This search looked among 14 crystals of three elements for one with a minimum direct gap of 4.005 eV, within 0.100 eV. Candidates were calculated one after another using sX-LDA in VASP. The crystal structures had been relaxed with r2SCAN before these calculations. Known values of mean atomic mass for the candidates are listed below.

| candidate | structure | mean atomic mass (u) |
|---|---|---|
| Cd2HgTe3 | P3m1 | 135 |
| SiSn6O8 | F-43m | 58 |
| Zn5Se4S | R3m | 67 |
| CsNbO3 | P4mm | 55 |
| Zn3CdSe4 | Pmm2 | 78 |
| Ba2SnO4 | I4/mmm | 65 |
| RbNbO3 | P4mm | 45 |
| BeSnAs2 | I-42d | 69 |
| SiGe6O8 | F-43m | 39 |
| NaNbO3 | P4mm | 33 |
| ZnSiO3 | R3m | 28 |
| TiNiGe | half-Heusler | 60 |
| Ba2GeO4 | I4/mmm | 59 |
| Zn3CdO4 | Pmm2 | 47 |

For crystals of three elements, earlier results indicated that the minimum direct gap is mostly smaller where the mean atomic mass is higher. This was used to pick candidates.

The search started from SiSn6O8, which gave 2.188 eV. To raise the value, a lower mean atomic mass was needed. ZnSiO3, with a mean atomic mass of 28 u, came next and gave 4.581 eV. A straight line through the last two results put the target at a mean atomic mass of about 35 u. Of the crystals left, NaNbO3 came nearest (33 u), and it gave 3.984 eV. This crystal met the target of 4.005 eV and was therefore the one sought.